A search through crystals that contain tin for a given longitudinal speed of sound

This search covers 16 crystals that contain tin. The goal is a longitudinal speed of sound of 7.0 km/s, within 0.1 km/s. Candidates are calculated one at a time with PBEsol in VASP.

Earlier calculations give the volume per atom of every candidate. These values are listed below.

```
candidate     structure  volume per atom (Å³)
La3Sn        Cu3Au type                  30.3
SnP           rock salt                  21.0
In2CdSnAs4        I-42m                  28.1
SiGeSn2           P-4m2                  27.7
SnSiO4           C222_1                  16.2
Na2CdSnSe3S          Cm                  29.2
ZnSn3Te4          Pm-3m                  29.1
ZnCdSn2Sb4          I-4                  32.6
SnP                I4mm                  21.6
Sc6InSnB2         Fm-3m                  19.7
SnPbTe2          P4/mmm                  32.3
SnPb2Se2S          I4mm                  26.8
BaSrTiSnO6        F-43m                  13.0
Si2GeSn            Fmm2                  25.3
Na2SnO3            Cmcm                  14.8
AuSn               R-3m                  22.3
```

For crystals that contain tin, earlier results link two properties. A larger volume per atom mostly comes with a lower longitudinal speed of sound. We pick candidates with this in mind.

The first calculation is for SnPb2Se2S. It gives 3.6 km/s. The result is below the target. The next candidate should have a smaller volume per atom. We take BaSrTiSnO6, whose volume per atom is 13.0 Å³. It gives 7.0 km/s. The result is close enough to the target. This crystal is the answer.